We seek a crystal with a density of states near the Fermi level of 0.30 states/eV per atom, within 0.01 states/eV per atom, among 9 crystals of space group Immm that contain silicon. Each candidate is calculated in turn with PBEsol, using VASP 6.6.1. The geometries used here come from an earlier relaxation with PBE.

The table below lists the candidates together with their mean atomic mass, which is already known.

```
candidate	mean atomic mass (u)
W2MoSi6	70
TiNbSi2	49
Ta2MoSi6	70
Ru2MoSi6	52
Co2PtSi6	53
Co2RuSi6	43
Co2IrSi6	53
Nb2MoSi6	50
NiRu2Si6	48
```

Earlier results for crystals of space group Immm that contain silicon show that the mean atomic mass and the density of states near the Fermi level mostly move in opposite directions. This trend guides the choice of candidates. The first candidate is Co2RuSi6. Its density of states near the Fermi level comes out as 0.46 states/eV per atom. Too high a value calls for a higher mean atomic mass. The candidate Co2PtSi6, with 53 u, is calculated next and gives 0.30 states/eV per atom. This crystal meets the target of 0.30 states/eV per atom within the tolerance. Two runs were needed in total.